Among 14 crystals that contain aluminium, one with a minimum direct gap of 1.41 eV to within 0.10 eV is sought. Each candidate in turn is calculated with PBEsol in Elk 10.4.9. Relaxation of the crystal structures had been done with LDA before the present calculations.

The following table gives the known mean atomic mass of every candidate.

| candidate | structure | mean atomic mass (u) |
|---|---|---|
| AlGaSbP | P3m1 | 62.36 |
| AlAs | wurtzite | 50.95 |
| LaAlO3 | cubic perovskite | 42.78 |
| AlN | wurtzite | 20.49 |
| GaAlAs2 | P-4m2 | 61.64 |
| InAlN2 | R-3m | 42.45 |
| NbAlO4 | P-4m2 | 30.65 |
| AlSb | wurtzite | 74.37 |
| Al2CO | P-6m2 | 20.49 |
| Al2InP3 | I-4m2 | 43.62 |
| Al2InAs3 | I-4m2 | 65.59 |
| InAlN2 | Cm | 42.45 |
| InAlSb2 | P-4m2 | 96.33 |
| YScAlN3 | P3m1 | 33.81 |

Previous results for crystals that contain aluminium show mean atomic mass and minimum direct gap mostly moving in opposite directions, those with a higher mean atomic mass having a smaller minimum direct gap. This guides the selection. For AlSb, the first candidate, the calculated minimum direct gap is 1.01 eV. Too low a result calls for a lower mean atomic mass. The choice falls on Al2InAs3, whose mean atomic mass is 65.59 u, and it gives 1.12 eV. This is too low, so a crystal with a lower mean atomic mass comes next: AlGaSbP, with a mean atomic mass of 62.36 u. It gives 0.30 eV. The rule of thumb fails for AlGaSbP, whose result lies further from the target. Other things besides the mean atomic mass matter, and the search continues. Since the value is too low, InAlN2 (Cm) is chosen next for its lower mean atomic mass of 42.45 u. It yields 1.33 eV. With this result the search is complete after four runs, and this crystal is the one sought.